The task is to find the biaxial strain in the (0001) plane at which the volume per atom of WMoS4 (P-6m2) reaches 17.724 Å³, within 0.060 Å³. This is determined by calculations with PBE+D3(BJ) in GPAW 26.7.0. Runs are limited to -2, -1, 0, +1 and +2 %.

A first calculation at -1 % yields 17.042 Å³. Given that the present value is too low and that stretching a crystal usually gives it more volume, the appropriate next setting is +1 %. It gives 17.620 Å³. Direction correct, step insufficient. The next run at +2 % gives 17.914 Å³. Settings +1 % and +2 % are adjacent among those available, and the target of 17.724 Å³ lies between their results. Neither result is within the tolerance. The closest is that of +1 %, at 17.620 Å³. Linear interpolation between the two results reaches 17.724 Å³ at about +1.4 %.